**Finding the strain along [0001] under uniaxial stress at which Ge3N4 (P6_3/m) reaches a target band gap**

We look for the strain along [0001] under uniaxial stress that brings the band gap of Ge3N4 (P6_3/m) to 2.666 eV (tolerance 0.006 eV), calculating with r2SCAN in the unnamed plane-wave code. The choice is limited to -1.6, -0.8, 0, +0.8 and +1.6 %. Settings in between can't be run.

We start at -1.6 % and get 2.694 eV. We started at the end of the range, and the result came out too high. That leaves settings on one side only. Next is -0.8 %, which gives 2.685 eV. A straight line through the last two runs reaches the target at about +0.89 %. The nearest available setting is +0.8 %, which gives 2.639 eV. The linear estimate from the last two runs is about -0.14 %. The closest available setting is 0 %, and it gives 2.666 eV. That is within the tolerance, so the search stops here.